Using MACE-MPA-0 in MACE 0.3.16, I look for the strain along [110] under uniaxial stress at which ZrO2 (P4_2/nmc) reaches a volume per atom of 11.842 Å³, within 0.010 Å³. The settings I can compute are limited to 0, +1.2, +2.4 and +3.6 %.

Run one, at 0 %: 11.762 Å³. My current result is too low, and stretching a crystal usually gives it more volume. I therefore chose +2.4 % and obtained 11.940 Å³. Drawing a straight line through the last two results puts the target near +1.1 %. At +1.2 %, the nearest setting, I obtain 11.848 Å³. It matches the target of 11.842 Å³ within the tolerance. Search complete.

Table of runs, in order of execution:

| strain (%) | volume per atom (Å³) |
|---|---|
| 0 | 11.762 |
| 2.4 | 11.940 |
| 1.2 | 11.848 |